## The share of S replaced by Se at which YTaS6 (Pm) reaches the target formation energy

At which share of S replaced by Se does the formation energy of YTaS6 (Pm) reach -1.191 eV/atom, within 0.020 eV/atom? Calculations with r2SCAN+D3(BJ) in VASP are used to find out. Runs can be performed at 0, 33.3, 50, 83.3 and 100 % and at no other settings.

The first run, at 50 %, gives -1.103 eV/atom. A second point is needed, as the first is too high and says nothing about the trend. At 0 % the value is -1.244 eV/atom. A linear estimate from the last two results puts the target near 19 %. The closest setting available, 33.3 %, gives -1.153 eV/atom. The target of -1.191 eV/atom falls between the results of the neighbouring settings 0 % and 33.3 %. Both results lie outside the tolerance, so no setting is found. Of the two, 33.3 % comes closest, with -1.153 eV/atom. Interpolating linearly gives about 19 %.